**Finding the biaxial strain in the (0001) plane at which LuScO3 (P3m1) reaches a chosen density**

Calculations with PBE in SIESTA are used to find out which biaxial strain in the (0001) plane brings the density of LuScO3 (P3m1) to 7.24 g/cm³, to within 0.01 g/cm³. It should be kept in mind that runs are possible only at 0, +0.8, +1.6 and +2.4 %.

Starting at 0 %, the calculated value is 7.28 g/cm³.

The current result is too high. From physics it is known that stretching a crystal usually lowers its density. Following this, the next run used +0.8 % and gave 7.24 g/cm³.

The result is within the tolerance, so the search is complete after two runs.